At which strain along [010] under uniaxial stress does the volume per atom of CoWP (Pnma) reach 12.31 Å³, within 0.01 Å³? Calculations with PET-OMat-S in UPET 0.3.1 answer this. Calculations are available only at the following settings: 0, +1, +2 and +3 %.

A first run at 0 % yields 12.23 Å³. The value so far is too low. Since stretching a crystal usually gives it more volume, the next setting should lie on the side this indicates, so we try +1 %. It gives 12.27 Å³.

From a straight line through the two most recent results, the target lies at about +2.0 %. So the next run is at +2 %, the nearest available setting. It gives 12.31 Å³. The search therefore ends after three runs, since the result is within the tolerance.